### Which of the crystals of space group P-6m2 has the wanted formation energy

The task: among 12 crystals of space group P-6m2, find a crystal with a formation energy of −1.74 eV/atom, within 0.08 eV/atom. Quantum ESPRESSO with PBE calculates one candidate after another.

Earlier calculations give the mean nearest-neighbour distance of each candidate, as the following table lists.

| candidate | mean nearest-neighbour distance (Å) |
|---|---|
| LiInO2 | 2.11 |
| MgAl2SiO6 | 1.80 |
| Be3InBi2P | 2.47 |
| Ca3VAs2C | 2.59 |
| Nb2W3C2N3 | 2.19 |
| TaSbS2 | 2.56 |
| AlIn3 | 3.14 |
| AlGaIn2O4 | 2.06 |
| HfNbN2 | 2.23 |
| VWN2 | 2.13 |
| BaAlSi | 2.86 |
| Cr6GaBi | 2.49 |

To choose among the candidates, the search uses what earlier results show for crystals of space group P-6m2, namely that a larger mean nearest-neighbour distance mostly comes with a higher formation energy.

The search starts with Cr6GaBi, whose formation energy comes out as 0.40 eV/atom.

Too high, so we pick a crystal with a smaller mean nearest-neighbour distance, namely MgAl2SiO6 at 1.80 Å. It yields −2.46 eV/atom.

A straight line through the last two results puts the target at a mean nearest-neighbour distance of about 1.97 Å. Among the crystals left, AlGaIn2O4 comes nearest with 2.06 Å, and it gives −1.75 eV/atom.

This crystal is therefore the one the search looks for.